The aim is to find the biaxial strain in its plane at which GeSe (single layer) has a minimum direct gap of 1.13 eV, to within 0.01 eV. Each trial setting is calculated with PBEsol using VASP. Runs are available at 0, +0.75, +1.5 and +3 % and at no other settings.

We begin at 0 % and obtain 0.89 eV. With the starting setting at the edge of what is available and its result below the target, the search can only proceed in one direction. It moves to +0.75 %, where the calculation returns 0.96 eV. The linear estimate from the last two runs is about +2.57 %. The nearest setting we can use is +3 %, and it gives 1.14 eV. This is within the tolerance, so the search is complete.